The strain along [010] under uniaxial stress at which SiO2 (C222_1) reaches a target volume per atom

We want to find the strain along [010] under uniaxial stress at which the volume per atom of SiO2 (C222_1) reaches 15.711 Å³, within 0.020 Å³. We answer this with calculations using PBE in VASP. Only the following settings are possible for the runs: -1, 0, +1 and +2 %.

At +2 %, the first run gives 15.901 Å³.

The result was too high, so the setting had to change. From physics, stretching a crystal usually gives it more volume. This points to 0 %, which gave 15.719 Å³.

This is within the tolerance of the target, so the search ends.